We want to find the pressure at which NaSr2OsS6 (Fm-3m) has a mean nearest-neighbour distance of 2.5258 Å, give or take 0.0030 Å. The runs use PBEsol in VASP. For this question the available settings are 0, 1.5, 3 and 6 GPa. Intermediate values cannot be run.

The search begins at 0 GPa, with a result of 2.5425 Å.

The result so far is too high, and pressure usually brings the atoms closer together. On that basis the search continues with 1.5 GPa, which returns 2.5276 Å. With this result inside the tolerance, the search is complete. It took two runs in total.